Using PBE in FLEUR MaX-R8.1, we search for the thickness of a film with (001) faces at which the band gap of LiCl (rock salt) equals 6.02 eV within 0.01 eV. The structures used here come from an earlier relaxation with PBEsol. Keep in mind that runs exist for 5.1, 7.6, 10.1 and 12.7 Å only.

The first run, at 12.7 Å, gives 6.04 eV. Our first run sat at the end of the range of settings, and its value came out too high. Only settings on one side remain, so we try 10.1 Å next, which gives 6.02 eV. This lies within the tolerance of the target, so no further runs are needed.